## Finding the strain along [11-20] under uniaxial stress at which GaInSe2 (P3m1) reaches a target density

We want the strain along [11-20] under uniaxial stress at which GaInSe2 (P3m1) has a density of 5.15 g/cm³. A tolerance of 0.01 g/cm³ is allowed. The runs use rev-vdW-DF2 in VASP. Runs are possible only at -3, -1.5, 0, +1.5 and +3 %.

The search begins at +1.5 %, where the value is 5.18 g/cm³.

The value so far is too high. Since stretching a crystal usually lowers its density, the next setting is +3 %. It gives 5.15 g/cm³.

The tolerance is met, and no further run is needed.